Biaxial strain in the (0001) plane as a means of setting the density of SrCeO3 (P3m1)

At which biaxial strain in the (0001) plane does the density of SrCeO3 (P3m1) come to 5.86 g/cm³, within 0.01 g/cm³? This question is addressed by PBE+D3 calculations performed with GPAW. The settings considered here are limited to 0, +0.8, +1.6 and +2.4 %.

The search begins at +0.8 %, where the value is 5.90 g/cm³. The present value is too high. Because stretching a crystal usually lowers its density, the appropriate next setting is +2.4 %, and this yields 5.83 g/cm³. A linear estimate from the two latest runs gives approximately +1.71 %. Running at the nearest available setting, +1.6 %, yields 5.86 g/cm³. This value meets the target within the tolerance, and no further calculations are required.